A target effective electron mass among crystals of space group Pm

Among 11 crystals of space group Pm, we look for an effective electron mass of 0.785 mₑ within 0.008 mₑ, computing each candidate with LDA in GPAW. The structures come from a prior relaxation with PBEsol.

The table below lists the band gap of each candidate from earlier calculations.

| candidate | band gap (eV) |
|---|---|
| Mg3CdHgSe4S | 0.512 |
| ScZn2GaIn2O8 | 1.588 |
| BaPbC2S2N2Cl2 | 2.662 |
| YAl4Ga3N8 | 2.376 |
| MgZn8CdSe10 | 1.020 |
| Mg2ZnCdS4 | 1.875 |
| SiGe2SnO8 | 1.678 |
| Cd2SeS | 0.518 |
| Ga5In3N8 | 0.860 |
| Mg2Cd2HgSe4S | 0.321 |
| Mg2ZnCdTe4 | 1.119 |

Among crystals of space group Pm, a larger band gap mostly goes with a larger effective electron mass, according to earlier results. We use this to pick the next candidate.

For SiGe2SnO8, the first candidate, we obtain an effective electron mass of 0.257 mₑ. Since the result is too low, we go to a larger band gap: BaPbC2S2N2Cl2, at 2.662 eV, gives 0.781 mₑ. This crystal is the one the search looks for, and the search ends after two runs.